The following question is considered: which of 13 crystals of four elements has a maximum zone-centre phonon frequency without LO shift of 529.96 cm⁻¹, within 20.00 cm⁻¹? The maximum zone-centre phonon frequency without LO shift is obtained with r2SCAN in the unnamed code, one candidate after another.

From earlier calculations, the volume per atom is known for each of the candidates. The table below gives these values.

| candidate | volume per atom (Å³) |
|---|---|
| InCu2BSe4 (I-4) | 20.6 |
| ZrHfAsC (P4/mmm) | 16.5 |
| NaTi2BiO6 (R3) | 11.8 |
| Ba3Hf2PbO9 (P4/mmm) | 14.9 |
| Zn2CdTe2Se (Cm) | 28.5 |
| HfTiSi2Ge2 (F222) | 15.9 |
| TaNbMoC2 (R3m) | 12.4 |
| Zr2TaC2N (P-3m1) | 12.0 |
| In5SbAsP3 (R3m) | 28.1 |
| Lu2MgHfO6 (R3) | 12.4 |
| ZrTi2Pb3O9 (Pmm2) | 13.6 |
| Ba2SrHf3O9 (P4/mmm) | 14.4 |
| AlInAsP (Pmm2) | 24.2 |

The selection makes use of the observation, from earlier results for crystals of four elements, that a larger volume per atom is mostly accompanied by a lower maximum zone-centre phonon frequency without LO shift.

1. A value of 399.33 cm⁻¹ results for AlInAsP, the first candidate.
2. The value is too low. The next candidate is therefore InCu2BSe4, whose volume per atom is smaller, at 20.6 Å³, and for which 518.15 cm⁻¹ is obtained.

This crystal is therefore the one that was sought, and the search ends.